The aim is to find the share of N replaced by P at which GeN2 (Pa-3) has a density of 4.913 g/cm³, within 0.060 g/cm³. Method: r2SCAN in VASP. The search is limited to 0, 25, 62.5, 87.5 and 100 %, as runs at other settings are not possible.

Starting at 62.5 % gives 4.804 g/cm³.

That is too low, and one run does not show which way to go. A second run at 25 % gives 4.944 g/cm³.

Close enough to the target. Search finished after two runs.